### Crystals of space group R3m: picking a crystal by its effective hole mass

Among 12 crystals of space group R3m, you look for an effective hole mass of 1.87 mₑ, with a tolerance of 0.07 mₑ. The calculations run one by one in Quantum ESPRESSO 7.5 with PBE.

The table below lists the minimum direct gap of each candidate, taken from earlier calculations.

```
candidate    minimum direct gap (eV)
GaBSbP                          1.09
KScTeS                          1.32
Cs2PtI3Cl3                      1.25
Ga5As2P3                        0.79
Mg2BeCd2Te5                     1.34
Zn2Cd2Te3Se                     0.44
Al5Sb2As3                       0.47
Li2ZrAlBO6                      3.09
Na2ZrAlBO6                      3.03
Hf2NiPtSn2                      1.11
KClO3                           5.19
SrCaTeS                         2.27
```

We pick candidates with a simple rule that holds for crystals of space group R3m: a larger minimum direct gap usually comes with a larger effective hole mass. Cs2PtI3Cl3 comes first, with an effective hole mass of 1.27 mₑ. To raise the value, you take SrCaTeS, with a larger minimum direct gap (2.27 eV), and obtain 0.42 mₑ. SrCaTeS goes against the rule of thumb and takes the value further from the target. Clearly the minimum direct gap alone does not decide, and you carry on. Since the value falls short of the target, KClO3 comes next, with a larger minimum direct gap of 5.19 eV. It gives 3.44 mₑ. The value is too high. Next is Na2ZrAlBO6, whose minimum direct gap of 3.03 eV is smaller, and the result is 1.86 mₑ. The value is close enough to 1.87 mₑ, so this crystal is the answer.